A worked example: the lattice parameter a of GeSb (NiAs type) as a function of the share of Ge replaced by Sn

In this example, the question is at which share of Ge replaced by Sn the lattice parameter a of GeSb (NiAs type) reaches 4.0334 Å, within 0.0100 Å. To answer it, we run calculations with PBE in CP2K. You cannot pick any value you like here. Runs are possible at 0, 25, 50, 75 and 100 %, and at no other settings.

As a first run, we take 100 %. This gives 4.3024 Å.

The first run already used a setting at the end of the range, and its value came out too high. That leaves only the settings on one side of it, so the next run uses 50 %. It gives 4.1606 Å.

Next, we draw a straight line through the last two points. It meets the target near 5 %, so we run at 0 %, the closest setting, and get 4.0382 Å.

Since this lies within the tolerance, no further runs are needed.